# Matching a wanted band gap among crystals of space group P-4m2

The question is which of 10 crystals of space group P-4m2 has a band gap of 1.34 eV, within 0.07 eV. The band gap is calculated with PBE0 in VASP, for one candidate at a time. The structures used here come from an earlier relaxation with PBEsol.

The following table gives the mean atomic mass of every candidate. This property is known in advance.

| candidate | mean atomic mass (u) |
|---|---|
| NaTiCuN2 | 32.5 |
| B2SbAs | 54.6 |
| NaAgHgTe2 | 117.3 |
| GaAlN2 | 31.2 |
| RbTiCuN2 | 45.0 |
| ZrTiNi2Sn2 | 82.3 |
| KTiCuN2 | 35.7 |
| Ti2Ni2SiGe | 52.3 |
| CuAgI2 | 106.3 |
| Zn2TeSe | 84.3 |

The choice is guided by earlier results. For crystals of space group P-4m2, those with a higher mean atomic mass mostly show a smaller band gap.

The first candidate is KTiCuN2. Its band gap comes out as 2.79 eV. This lies above the target. A crystal with a higher mean atomic mass is tried next: ZrTiNi2Sn2, at 82.3 u. The result is 1.37 eV. This crystal fits. Two runs were made in all.